Among 13 crystals that contain chlorine, one with a volume per atom of 18.6 Å³ within 0.6 Å³ is sought. Candidates are calculated one after another using PBE+D3(BJ) in SIESTA. The mean atomic mass of each candidate is already known and is listed below.

```
candidate  structure  mean atomic mass (u)
Na2BrCl         R-3m                  40.3
Cs2CdClF3       Immm                  67.2
KPb2PCl2       P-6m2                  92.6
Mg2AsCl          R3m                  39.7
Mg2BiCl          R3m                  73.3
GaCuCl4         C2/m                  45.8
K3BrCl2        P-6m2                  44.7
CsCl       rock salt                  84.2
Bi2S2ICl      Pmn2_1                 107.4
Ca2NCl          R-3m                  32.4
CdCl2           R-3m                  61.1
Ag2BrCl         R-3m                  82.8
RbNaCl2O8        R3m                  25.6
```

For crystals that contain chlorine, previous results show a larger volume per atom in most cases where the mean atomic mass is higher. This relation directs the search.

The first candidate is CdCl2, with a volume per atom of 24.7 Å³.

The value lies above the target. The search therefore moves to Mg2AsCl, with a lower mean atomic mass of 39.7 u, and obtains 26.1 Å³.

The result for Mg2AsCl moved away from the target, contrary to the rule of thumb, so the mean atomic mass does not determine the outcome alone. The search continues. As the result exceeds the target, the next candidate has a lower mean atomic mass. This is RbNaCl2O8, at 25.6 u, which gives 17.1 Å³.

Joining the two latest results by a straight line gives a mean atomic mass of roughly 28.0 u for the target. Among those left, Ca2NCl (32.4 u) is nearest, and its result is 18.6 Å³.

This meets the target: Ca2NCl gives 18.6 Å³. The search took four runs.